**Density of MgScGaO4 (R3m) as a function of biaxial strain in the (10-10) plane**

The question addressed here is at which biaxial strain in the (10-10) plane the density of MgScGaO4 (R3m) comes to 4.15 g/cm³ within 0.01 g/cm³. Calculations with PET-MAD-S 1.6 in UPET provide the answer. Runs can be carried out at 0, +1.5, +3 and +4.5 %, and at no other setting.

The opening run is made at 0 % and gives 4.28 g/cm³.

It is known that stretching a crystal usually lowers its density. As the result so far is too high, the search moves to +3 %, where the value is 4.15 g/cm³. This value lies within the tolerance of the target, so the search stops here.